### Search over share of Ge replaced by C for a chosen bulk modulus of SiGe (zinc blende)

For SiGe (zinc blende), the share of Ge replaced by C is varied until the bulk modulus reaches 76.9 GPa within 7.0 GPa. Each run is a PET-OMat-S calculation in UPET. The data set covers 0, 25, 50, 75 and 100 % and no intermediate settings.

The first run, at 75 %, gives 155.2 GPa. This is too high, and one run does not show which way to go, so a second run follows at 50 %. It gives 113.2 GPa. Following a straight line through the last two points, the target should be reached near 28 %. At 25 %, the closest available setting, the result is 91.0 GPa. The last two runs, joined by a straight line, point to about 9 %. The nearest setting available is 0 %, and it gives 72.4 GPa. This is within the tolerance, so the search ends here.